### Which of the crystals that contain zirconium has the wanted formation energy?

Among 15 crystals that contain zirconium, we want one whose formation energy is −0.968 eV/atom, within 0.100 eV/atom. The formation energy comes from PBEsol calculations in VASP, one crystal at a time.

Earlier calculations provide one more number per candidate, the volume per atom. See the table.

```
candidate  structure  volume per atom (Å³)
ZrHfIn6         I4mm                  21.6
CaZrO3          P4mm                  14.0
Zr2TiNbN4       Cmmm                  10.9
Zr2HfCN2       P-3m1                  12.0
Zr4ZnPt         C2/m                  19.6
ZrNb2SnO8      I-42m                  10.8
Zr3HfSe8      P4/mmm                  22.9
SrZr2PbS6       Pmm2                  24.9
Zr2VW3          Cmmm                  16.7
Y3ZrN4          Cmmm                  13.5
ZrAlFe4         Pmma                  12.9
Zr2GeSnO8      P-4m2                  11.0
Zr3Pd4Si2      P-62m                  16.6
Zr3GeO8         Pmm2                  11.0
ZrAg       CsCl type                  19.5
```

Earlier results for crystals that contain zirconium show a pattern. Those with a larger volume per atom mostly have a higher formation energy. This guides our choice.

Candidate 1 is ZrAg. We get a formation energy of −0.001 eV/atom. This is too high. So we pick a crystal with a smaller volume per atom: Zr3Pd4Si2, with 16.6 Å³. It gives −0.885 eV/atom. This value is close enough to −0.968 eV/atom. We have found our crystal.